The task is to find, among 16 crystals that contain magnesium, a crystal with an effective electron mass of 0.84 mₑ, within 0.03 mₑ. Each candidate is calculated in turn with PBEsol in FLEUR MaX-R8.1. Before these calculations, all structures had been relaxed with r2SCAN. Here is the minimum direct gap of each candidate, as found in earlier calculations.

```
candidate,minimum direct gap (eV)
MgSe (rock salt),2.456
Mg2ZnCdO4 (P3m1),0.794
Mg2TaAlO6 (Fm-3m),1.651
RbMgSb (P4/nmm),1.133
MgTiO3 (R3c),3.628
CsMgSb (P4/nmm),0.882
CsMgBi (P4/nmm),0.523
MgCdSeS (Pmm2),1.522
Ca2MgO3 (P-3m1),4.290
SrMgS2 (P4/mmm),1.522
CaMgS2 (P4/mmm),2.184
MgZrN2 (P3m1),2.918
SrMgSe2 (P4/mmm),0.842
Mg5Zn2O7 (C2/m),3.633
SrMgO2 (P4/mmm),1.888
SrMgTe2 (R-3m),1.903
```

Earlier results for crystals that contain magnesium show that those with a larger minimum direct gap mostly have a larger effective electron mass. We use this to guide the choice.

The first candidate is RbMgSb, with an effective electron mass of 0.17 mₑ. Too low. We move to MgZrN2, whose minimum direct gap is larger at 2.918 eV, and get 0.82 mₑ. The search stops at MgZrN2, which gives 0.82 mₑ and so meets the target. It took two runs.